# Finding the biaxial strain in the (0001) plane that sets the maximum zone-centre phonon frequency without LO shift of WC (WC type)

This search determines the biaxial strain in the (0001) plane that brings the maximum zone-centre phonon frequency without LO shift of WC (WC type) to 604.87 cm⁻¹ (tolerance 3.00 cm⁻¹). Each run is a PBE calculation in SIESTA. Runs are available only at 0, +1, +2 and +3 %.

We begin at 0 % and obtain 610.35 cm⁻¹.

The starting run, at the edge of the range, returned a value above the target. This leaves settings on a single side. The run with +1 % follows and yields 596.28 cm⁻¹. Between the adjacent settings 0 % and +1 % the result crosses 604.87 cm⁻¹, yet neither run is within the tolerance. Of the two, 0 % is closer, giving 610.35 cm⁻¹. A linear estimate puts the crossing at about +0.4 %.